## Picking a crystal by its Young's modulus from among crystals that contain zinc

I had 10 crystals that contain zinc and wanted one with a Young's modulus of 67.02 GPa, give or take 5.00 GPa. Using SevenNet-0 in SevenNet 0.13.0, I calculated the Young's modulus for one candidate after another. For each candidate, the mean nearest-neighbour distance is known from earlier calculations. Here are the values.

```
candidate      structure  mean nearest-neighbour distance (Å)
Zn4TeSe2S           P3m1                                 2.47
MgZn2CdO4           Ima2                                 2.01
Sc3Zn2AlO8          R-3m                                 2.00
Ba2Ca2Zn3HgO8     P4/mmm                                 2.17
Mg2Zn3Cd2O7          R3m                                 2.02
ZrZnO3               R3c                                 2.04
MgZnCd2S4            R3m                                 2.45
TiZn2Co           P4/mmm                                 2.54
MgZnGe2O6             R3                                 1.92
Li2Zn3Te4          P-43m                                 2.71
```

Earlier results offer a useful hint for crystals that contain zinc. Those with a larger mean nearest-neighbour distance mostly have a lower Young's modulus, so I chose with that in mind. The search opens with Sc3Zn2AlO8, whose Young's modulus turns out to be 177.69 GPa. The result is above the target, so I picked Li2Zn3Te4, whose mean nearest-neighbour distance is larger at 2.71 Å. It gives 34.92 GPa. Drawing a straight line through the last two results, I expect the target near a mean nearest-neighbour distance of 2.55 Å. The closest candidate left is TiZn2Co, at 2.54 Å, which gives 125.44 GPa. After three runs, the search ends without a match. Going by the results so far and the rule I used to steer the search, the crystal I was after should have a mean nearest-neighbour distance between 2.54 Å and 2.71 Å. Yet none of the candidates I had not tried falls in that range. The closest I came was Li2Zn3Te4, at 34.92 GPa.